The question was at which biaxial strain in the (0001) plane the mean nearest-neighbour distance of AlGa3InP5 (R3m) reaches 2.3726 Å, within 0.0006 Å. We answered it with PBEsol calculations in the unnamed plane-wave code. Only the settings 0, +0.75, +1.5 and +2.25 % were available for the runs.

At +2.25 %, the first calculation gave 2.3796 Å.

Because stretching a crystal usually moves its atoms apart and the last result was too high, the next setting followed directly: +0.75 %. Its run gave 2.3737 Å.

Still short of the target, though moving the right way. We went on to 0 %, which gave 2.3707 Å.

No setting met the target. 0 % and +0.75 % are neighbours among the available settings and their results bracket 2.3726 Å, but neither was within the tolerance. The closest was +0.75 %, with 2.3737 Å. A straight line between the two results reaches the target at about +0.47 %.